Here we're looking for the pressure that gives HC5SIO (P2_1/c) a band gap of 1.11 eV, within 0.05 eV. The calculations are done with HSE12 in the unnamed code. For the structures, we started from ones relaxed with r2SCAN+D3(BJ). The runs are limited to 0, 1.5, 3, 4.5 and 6 GPa, with nothing in between.

We start at 0 GPa and get 1.99 eV.

Here the first run already used the outermost setting and landed too high. With only one side left to try, we take 3 GPa, and the result is 1.32 eV.

A straight line through the last two runs hits the target at about 3.9 GPa. The nearest setting we can use is 4.5 GPa, which gives 1.10 eV.

This is close enough to 1.11 eV, within the tolerance, so the search is done after three runs.